Searching among films that contain cobalt for a target net spin moment per atom

We search 9 films that contain cobalt for one with a net spin moment per atom of 1.66 μB to within 0.07 μB. Candidates are calculated one after another using r2SCAN in VASP. The crystal structures had been relaxed with PBEsol before these calculations. The density of states near the Fermi level of each candidate is known from earlier calculations and is listed in the following table.

```
candidate,crystal structure,film,DOS within 0.2 eV of the Fermi level (states/eV per atom)
CoS2(001),Pa-3,10.8 Å,0.27
CoNi6(100),C2/m,9.9 Å,1.13
Co5Ru(100),C2/m,18.3 Å,0.78
FeCoNi(100),I4mm,4.9 Å,0.92
CoNiSi2(110),Pmm2,6.5 Å,0.49
CoPd(100),Pmmn,6.6 Å,0.79
CaCo2P2(100),I4/mmm,7.6 Å,0.48
FeCo(001),P2/c,3.4 Å,0.72
Co4Rh(110),I4/m,7.9 Å,0.84
```

Earlier results for films that contain cobalt show a tendency for the net spin moment per atom to be larger when the density of states near the Fermi level is higher. This is used to guide the selection.

For CaCo2P2(100), the first candidate, the net spin moment per atom comes out as 0.00 μB. Since the result is too low, the next candidate should have a higher density of states near the Fermi level. We choose FeCoNi(100), with 0.92 states/eV per atom, and obtain 1.84 μB. A straight line through the last two results puts the target at a density of states near the Fermi level of about 0.88 states/eV per atom. Of the crystals left, Co4Rh(110) comes nearest, with 0.84 states/eV per atom, and gives 1.72 μB. This value agrees with the target of 1.66 μB within the tolerance, so this crystal is the one looked for.